Target volume per atom of HfSiO4 (I4_1/amd): scan over biaxial strain in the (001) plane

The volume per atom of HfSiO4 (I4_1/amd) was to be brought to 10.52 Å³, within 0.01 Å³, by choice of the biaxial strain in the (001) plane. The runs used HSE06 in VASP 6.6.1. Only the settings -1, -0.5, 0, +0.5 and +1 % were available for the runs.

A first run at 0 % gave 10.66 Å³. So far the value had been too high. It is known that stretching a crystal usually gives it more volume. On that basis -1 % was chosen next, and it gave 10.52 Å³. This was close enough to 10.52 Å³, and the search was closed after two runs.